### Finding a crystal with a set minimum direct gap among crystals that contain tantalum

Among 13 crystals that contain tantalum, one with a minimum direct gap of 2.29 eV is sought. The tolerance is 0.06 eV. Candidates are calculated one after another with WC in GPAW 26.7.0.

Earlier calculations give the mean nearest-neighbour distance for every candidate. They are listed below.

\begin{tabular}{lrr}
\hline
candidate & structure & mean nearest-neighbour distance (Å) \\
\hline
CaTaNO2 & P4mm & 2.0308 \\
KTaO3 & cubic perovskite & 2.1606 \\
TaAlO4 & Cmmm & 1.9465 \\
SrTaNO2 & P4mm & 2.0936 \\
ScTaO4 & I-4m2 & 1.9911 \\
TaFeSb & half-Heusler & 2.5537 \\
TaCu3S4 & P-43m & 2.3222 \\
Cs2TaNbO6 & P4/mmm & 2.2168 \\
LuTaO4 & I-4m2 & 2.0069 \\
Ta2O5 & Cmmm & 1.9374 \\
ScTaO4 & Cmmm & 1.9975 \\
LuTaO4 & P-4m2 & 2.0733 \\
YTaO4 & Cmmm & 2.0228 \\
\hline
\end{tabular}

For crystals that contain tantalum, earlier results link mean nearest-neighbour distance and minimum direct gap. A higher value of one mostly comes with a lower value of the other. The choice of candidates follows this.

A first calculation for YTaO4 yields a minimum direct gap of 2.70 eV. This result is too high. A crystal with a larger mean nearest-neighbour distance is therefore next. This is KTaO3, with a mean nearest-neighbour distance of 2.1606 Å. It gives 2.73 eV. The result for KTaO3 departs from the expected trend. The mean nearest-neighbour distance does not account for everything. Further candidates follow. Since the result is too high, the search turns to TaCu3S4, whose mean nearest-neighbour distance is larger at 2.3222 Å. Its result is 2.31 eV. The tolerance is met. The search ends after three runs.